At what strain along [11-20] under uniaxial stress does the band gap of W2Se3S (P-6m2) come to 0.60 eV, within 0.03 eV? This is answered by calculations with GFN1-xTB, carried out in tblite. The data set contains runs for -3, -2, -1 and 0 %, and for no other settings.

At 0 %, the first calculation gives 0.74 eV. The search started at one end of the available settings. That first value is too high, so the remaining candidates all lie on one side, and −1 % comes next. Its result is 0.70 eV. From a straight line through the last two points, the target lies at about −3.5 %. The run at −3 %, which is closest to that, gives 0.52 eV. The last two runs define a straight line that meets the target at about −2.1 %. The nearest setting available is −2 %, where the calculation gives 0.65 eV. The search stops here without a setting that fits. The neighbouring settings −3 % and −2 % give results on both sides of 0.60 eV, but both are outside the tolerance. The closer of the two is −2 %, with 0.65 eV. A straight line between them suggests about −2.4 % as the point where the target would be met.